# PbTiO3 (P4mm): steering its band gap with the biaxial strain in the (001) plane

Which biaxial strain in the (001) plane brings the band gap of PbTiO3 (P4mm) to 3.37 eV, give or take 0.01 eV? Runs with G0W0@PBE in VASP settle it. All geometries had first been relaxed with PBEsol, a different method from the one used here. The available runs cover -2, -1, 0, +1 and +2 % and nothing in between.

At 0 %, the first calculation yields 3.49 eV. The value is above the target. One point gives no direction, so we try -1 % next and get 3.57 eV.

That step went the wrong way, so the next run lies on the other side, at +2 %. It gives 3.32 eV. A linear estimate based on the last two runs lands at about +1.4 %, so the next run uses +1 %, the nearest available setting. It gives 3.37 eV. The value meets the target of 3.37 eV within the tolerance. The search is complete after four runs.